The aim here is to find the strain along [0001] under uniaxial stress at which the band gap of In2S3 (R-3c) reaches 1.63 eV, to within 0.01 eV. This was done with calculations using GLLB-SC in GPAW. All structures had first been relaxed with HSE06, and these relaxed structures were then used for the calculations. The calculations were limited to the settings -0.75, 0, +0.75 and +1.5 %. Any answer therefore refers to one of these values rather than to a point in between.

Starting at 0 % gives a value of 1.59 eV. The value is below the target, but with only one result the direction is unclear, so I tried +1.5 % next, which gives 1.50 eV. The last two runs, joined by a straight line, point to about -0.67 %. At -0.75 %, the closest setting to that, the value is 1.63 eV. This lies close enough to the target of 1.63 eV, and the search was therefore stopped after three runs.